## Ba2TiTaO6 (P4/mmm): finding the biaxial strain in the (100) plane that gives the wanted density

At which biaxial strain in the (100) plane does the density of Ba2TiTaO6 (P4/mmm) reach 7.540 g/cm³, within 0.020 g/cm³? I answered this with PBE calculations in SIESTA. The only settings available for runs are -2, -1, 0, +1 and +2 %.

Starting at 0 %, I get 7.327 g/cm³.

The result so far is too low. Since stretching a crystal usually lowers its density, I moved to −1 %, which gives 7.433 g/cm³.

Drawing a straight line through the last two results puts the target near −2.0 %. So next is −2 %, giving 7.540 g/cm³.

This lies within the tolerance, which ends the search after three runs.